Tuning the minimum direct gap of AlGa2As3 (I-4m2) by biaxial strain in the (001) plane

The biaxial strain in the (001) plane required for AlGa2As3 (I-4m2) to have a minimum direct gap of 1.500 eV, within a tolerance of 0.030 eV, is found through a series of G0W0@PBE calculations in VASP. The calculations start from structures that had already been relaxed with r2SCAN. Runs can be carried out at -2.4, -1.2, 0, +1.2 and +2.4 %, and at no other setting.

Starting at -1.2 %, the calculation returns 1.846 eV. This value is too high, and a single run does not show which direction to take, so a second run is made at -2.4 %. It gives 1.911 eV. Reversing the direction of the last step, the next run at 0 % gives 1.724 eV. The last two runs, joined by a straight line, point to roughly +2.9 %. At +2.4 %, the closest setting that can be used, the result is 1.309 eV. By a linear estimate through the last two points, the target lies at about +1.3 %. The next run therefore uses +1.2 % and gives 1.516 eV. The target of 1.500 eV is thereby met within the tolerance, and the search ends after five runs.

In the order in which they were performed, the runs are as follows.

\begin{tabular}{lr}
\hline
strain (\%) & minimum direct gap (eV) \\
\hline
-1.2 & 1.846 \\
-2.4 & 1.911 \\
0 & 1.724 \\
2.4 & 1.309 \\
1.2 & 1.516 \\
\hline
\end{tabular}